## The strain along [111] under uniaxial stress needed for a set transverse strain of InTe (rock salt)

For InTe (rock salt), find the strain along [111] under uniaxial stress that gives a transverse strain of -0.79 %, within 0.08 %. Method r2SCAN, program GPAW 26.7.0. Runs are possible only at -2.4, -1.2, +1.2 and +2.4 %.

First run at -2.4 %: 0.86 %. Because a crystal that is stretched in one direction usually shrinks across it and the current value is too high, -1.2 % is tried next. It gives 0.42 %.

By a linear estimate the target lies at about +2.1 %. Next run at +2.4 %, the nearest setting: -0.80 %. The target of -0.79 % is met within tolerance, so the search stops here.